### Which value of the thickness of a film with (100) faces gives CsMnP (P4/nmm) the required net spin moment per atom

We want the thickness of a film with (100) faces that brings the net spin moment per atom of CsMnP (P4/nmm) to 0.820 μB, with a tolerance of 0.010 μB. To find it, we run calculations with PBEsol in GPAW at several settings. The available settings are limited to 3.8, 5.7, 7.6 and 9.5 Å.

The first run, at 7.6 Å, gives 0.711 μB.

The result falls short, and we do not yet know which way to move. Trying 5.7 Å gives 0.826 μB.

That is within the tolerance of the target, so no further runs are needed.